Here the goal is a longitudinal speed of sound of 5.700 km/s, to within 0.200 km/s, among 16 crystals of space group Cm. I did the calculations one by one with PET-OMat-S in UPET. I collected the mean nearest-neighbour distance of the candidates from earlier calculations in this table:

```
candidate     mean nearest-neighbour distance (Å)
TaMo3CN                                     2.123
Ga4BiSbAsP                                  2.504
Mg2ZnHg2Te5                                 2.775
Al2Ga3SbAs3P                                2.468
ZnInAgTe3                                   2.718
AlGa4InSb6                                  2.703
AlGa2In3N6                                  1.997
ZnCdCu2O4                                   2.001
Ta3NbAsP3                                   2.546
ScAl2Ga2InN6                                1.961
Si7Sn3C2                                    2.162
TaNb2Al7Ni2                                 2.660
Li4SiGeSe6                                  2.388
GaB4P5                                      2.010
Al4AsP3                                     2.395
Ge6SnTe6Se                                  2.810
```

In earlier results for crystals of space group Cm, the ones with a larger mean nearest-neighbour distance mostly had a lower longitudinal speed of sound, which is what I used here.

The first run, on Ga4BiSbAsP, gives 3.969 km/s. That is too low. The next candidate has a smaller mean nearest-neighbour distance. It is Si7Sn3C2, at 2.162 Å, and it gives 4.903 km/s. The value is too low, so GaB4P5 is tried next for its smaller mean nearest-neighbour distance of 2.010 Å. It gives 9.014 km/s. A linear estimate from the last two results gives a mean nearest-neighbour distance of roughly 2.133 Å, so I went with TaMo3CN (2.123 Å), the closest left, and got 5.766 km/s. This crystal is the one I was searching for.